A crystal with a target Fermi velocity from a set of crystals of space group Cmmm

One candidate at a time, PBE calculations in CP2K give the Fermi velocity of 10 crystals of space group Cmmm, until one reaches 4.10 ×10⁵ m/s within 0.07 ×10⁵ m/s. The calculations use structures relaxed with PBEsol. The mean atomic mass of each candidate is already known:

```
candidate  mean atomic mass (u)
AgRh                        105
CoCu3                        62
NiCu3                        62
FePt3                       160
TaW                         182
TiNbGe2                      72
FeCo3                        58
NbRu                         97
FeNi3                        58
TiNb                         70
```

In crystals of space group Cmmm, earlier results link a higher mean atomic mass mostly to a higher Fermi velocity. This trend guides which candidate comes next.

TiNb comes first and gives 3.73 ×10⁵ m/s. Since the value falls short of the target, NbRu follows, with a higher mean atomic mass (97 u) and a result of 4.58 ×10⁵ m/s. By a straight line through the two latest results, the target lies near a mean atomic mass of 82 u. TiNbGe2, at 72 u, is nearest and gives 4.09 ×10⁵ m/s. The result meets the target of 4.10 ×10⁵ m/s within tolerance, and the search ends with this crystal after three runs.